At which pressure does the mean nearest-neighbour distance of HgTe (rock salt) reach 2.97 Å, within 0.01 Å? Calculations with HSE06 in VASP 6.6.1 are used to find out. The available settings are limited to 0, 1, 2, 3 and 4 GPa.

We start at 3 GPa, which gives 2.99 Å.

The current value is too high. It is known that pressure usually brings the atoms closer together, so 4 GPa is the sensible next setting. It gives 2.97 Å.

That falls within tolerance, which finishes the search in two runs.